Tuning the ionisation energy of SiGe3 (P3m1) by thickness of a hydrogen-capped film with (11-20) faces

I searched for the thickness of a hydrogen-capped film with (11-20) faces that gave SiGe3 (P3m1) an ionisation energy of 4.96 eV within 0.03 eV, calculating each setting with PBEsol in SIESTA. The set of settings open to calculation was 5.9, 7.9, 9.9 and 11.9 Å, and nothing else.

I started at 7.9 Å, which gave 4.63 eV. The result fell short of the target, and I did not yet know which way to go, so I ran 5.9 Å next to find out. It gave 4.95 eV. That matched the target of 4.96 eV within the tolerance, so I stopped.